## Screening crystals of four elements by minimum direct gap

Here I try to find, out of 8 crystals of four elements, one whose minimum direct gap is 3.1 eV within 0.1 eV. Each candidate is calculated separately with PBE in VASP 6.6.1. Earlier calculations provide the formation energy for each candidate, as follows.

| candidate | structure | formation energy (eV/atom) |
|---|---|---|
| CsTlIBr | P4/mmm | -1.26 |
| Pb4Te2SeS | P2/m | -0.47 |
| Mg2Cd3Hg3Se8 | P222 | -0.61 |
| Na2AsH2I | Pm | -0.44 |
| ScAl2InN4 | P-42m | -1.00 |
| Li2ZrTeO6 | R3 | -2.13 |
| ZrSi2GeO8 | P2/m | -2.44 |
| Al3GaIn4N8 | Cm | -0.45 |

My choice was guided by earlier results for crystals of four elements. In these, a higher formation energy mostly comes with a smaller minimum direct gap. For CsTlIBr, the first candidate, I get 2.8 eV. That is too low, so I take a crystal with a lower formation energy next: Li2ZrTeO6, with -2.13 eV/atom. It gives 3.2 eV. With this result, the search is complete. This is the crystal I was after.